For SiGe (zinc blende), the biaxial strain in the (001) plane is sought at which the minimum direct gap comes to 2.477 eV (within 0.020 eV). The runs use G0W0@PBE in ABINIT. Structures had been relaxed with PBEsol before these calculations. The accessible settings are limited to -1.5, -0.75, 0, +0.75 and +1.5 %.

A first run at 0 % yields 2.337 eV.

This is too low, and one run does not show which way to go. A second run at +1.5 % gives 2.003 eV.

By a straight line through the last two points, the target lies at about -0.63 %. -0.75 % is nearest and gives 2.405 eV.

Drawing a straight line through the last two results puts the target near -1.15 %. The run at -1.5 %, the nearest setting, gives 2.467 eV.

That is within the tolerance. The search stops here, after four runs.